**Looking through crystals of 5 elements for the target effective electron mass**

Which of 12 crystals of 5 elements reaches an effective electron mass of 0.22 mₑ, within 0.03 mₑ? We compute candidates one by one using LDA in VASP 6.6.1. The table lists the band gap of every candidate, taken from earlier calculations.

```
candidate      structure  band gap (eV)
Sr2ZrSnS2O4         I4/m          2.767
SrLi2TaNbO7       P4/mmm          1.442
CsHgSbSe2S        Cmc2_1          0.908
Ba6Na2TaBiO12        R-3          2.269
MgZnCdHgTe4          I-4          0.745
Ba2SrCaSn4O12     I4/mmm          1.470
Cs2Cd2Sb2SeS5         Cm          1.076
HfSiGePbO8           P-1          1.394
HfSiGeSnO8           P-1          2.323
Bi2Sb2Te2Se3S        R3m          0.336
CsRbIn2Br3F3         R3m          2.272
BaCaHfTiO6           I-4          2.748
```

For crystals of 5 elements, earlier results link a larger band gap to a larger effective electron mass in most cases. That guides which candidate comes next.

We start with HfSiGeSnO8 and get 0.37 mₑ.

That is too high, so we move to a crystal with a smaller band gap: Ba6Na2TaBiO12, at 2.269 eV. It gives 0.83 mₑ.

The value for Ba6Na2TaBiO12 drifts away from the target. The band gap guides the search only in part, and we proceed. Since the value is too high, we try HfSiGePbO8, which has a smaller band gap (1.394 eV). Result: 0.36 mₑ.

From the last two results, a straight line places the target at a band gap of about 1.133 eV. Cs2Cd2Sb2SeS5, with 1.076 eV, lies closest and yields 0.29 mₑ.

We fit a straight line to the last two results and find a band gap of about 0.758 eV. Among the rest, MgZnCdHgTe4 (0.745 eV) is nearest. It gives 0.07 mₑ.

A straight line through the last two results puts the target at a band gap of about 0.971 eV. Of the candidates left, CsHgSbSe2S comes nearest (0.908 eV) and gives 0.21 mₑ.

That matches 0.22 mₑ, and the search ends with this crystal after six runs.